For SbI3Cl8 (P-1), the question is which biaxial strain in the (010) plane gives an effective electron mass of 1.73 mₑ, with a tolerance of 0.01 mₑ. The runs use PBEsol+D3(BJ) in GPAW. The crystal structures had been relaxed with r2SCAN+D3(BJ) before these calculations. Calculations are available only at -4.5, -3, -1.5 and 0 %.

Starting at 0 %, the result is 1.88 mₑ. At the first setting, which lies at the edge of the range, the value was too high. The search continues on the only side left, with -1.5 %, and the result is 1.81 mₑ. The last two runs, joined by a straight line, point to about -3.2 %. The nearest setting on offer is -3 %. It gives 1.74 mₑ. Since the value is now within the tolerance, no further runs are needed. The search took three runs in all.